Which of 9 crystals of four elements has an effective hole mass of 1.20 mₑ, within 0.04 mₑ? We calculate the effective hole mass one candidate at a time with r2SCAN in the unnamed code.

We start from the minimum direct gap of the candidates, as found in earlier calculations.

| candidate | structure | minimum direct gap (eV) |
|---|---|---|
| Zn6Te3Se2S | P3m1 | 1.0 |
| LiInSeS | I2_12_12_1 | 2.4 |
| Ga3CuP2Se2 | P-4m2 | 0.8 |
| Ga2BSbAs2 | P3m1 | 1.0 |
| Ga4SbAs2P | Cm | 0.4 |
| Hf2SnPbO6 | Amm2 | 2.9 |
| Al2GaInSb4 | Pmm2 | 0.9 |
| AlGaAg2S4 | I-4 | 2.0 |
| Ba2VSbO6 | Amm2 | 3.2 |

For crystals of four elements, earlier results suggest that the effective hole mass is mostly larger where the minimum direct gap is larger, and the search follows this trend.

Our first calculation, for Ga4SbAs2P, yields 0.12 mₑ. The value is too low, and Ba2VSbO6, having a larger minimum direct gap of 3.2 eV, is therefore examined. It gives 1.70 mₑ. A linear estimate from the last two points suggests a minimum direct gap near 2.3 eV. Of those left, LiInSeS, at 2.4 eV, comes closest and yields 0.54 mₑ. Fitting a straight line to the last two results gives a minimum direct gap near 2.9 eV. Running Hf2SnPbO6, at 2.9 eV, yields 0.62 mₑ. We stop the search after four runs. Our results indicate a minimum direct gap in the range from 2.9 eV to 3.2 eV for the wanted crystal, aiming at 1.20 mₑ. None of the candidates not yet tried falls within this window. Ba2VSbO6's result, 1.70 mₑ, came closest.